Among 12 crystals of space group Cm that contain lead, we seek one with a density of 5.21 g/cm³ (within 0.05 g/cm³). Candidates are calculated singly, with PBEsol in GPAW 26.7.0, until one meets this. The table below gives the mean atomic mass of each candidate, which is known in advance.

| candidate | mean atomic mass (u) |
|---|---|
| SnPbTeS | 121.39 |
| TiTa2PbSe8 | 104.06 |
| ZrTa2PbSe8 | 107.67 |
| HfTa2PbSe8 | 114.95 |
| ZnPbS2 | 84.17 |
| PbSnS2 | 97.51 |
| Ge4PbTe3Se2 | 103.85 |
| Si4Ge4Sn3Pb | 80.52 |
| Si2GeSnPbC3 | 61.34 |
| Ge3Pb | 106.27 |
| AuHgPbP2 | 133.34 |
| Si3Ge3Pb2 | 89.57 |

The choice is guided by earlier results for crystals of space group Cm that contain lead, in which those with a higher mean atomic mass mostly have a higher density as well. For the first candidate, Ge4PbTe3Se2, the density comes out at 6.74 g/cm³. Since the value exceeds the target, the next candidate should have a lower mean atomic mass. This is Si4Ge4Sn3Pb, at 80.52 u, which yields 5.20 g/cm³. The result fits the target, so this is the crystal in question. In all, two runs were made.